The aim is to locate the strain along [001] under uniaxial stress for which the minimum direct gap of Ga3AlAs4 (Amm2) comes to 0.332 eV within 0.005 eV, using PBE+D3(BJ) in VASP. These calculations start from structures that had already been relaxed with PBE. Keep in mind that the available settings are limited to -4.5, -3, -1.5 and 0 %.

Starting at 0 %, the calculation yields 0.391 eV. The first run used the setting at the very end of the range, and its result was too high, so the search continued with the settings on the only side left, beginning with −3 %. It gave 0.330 eV. The result is within the tolerance, which ends the search after two runs.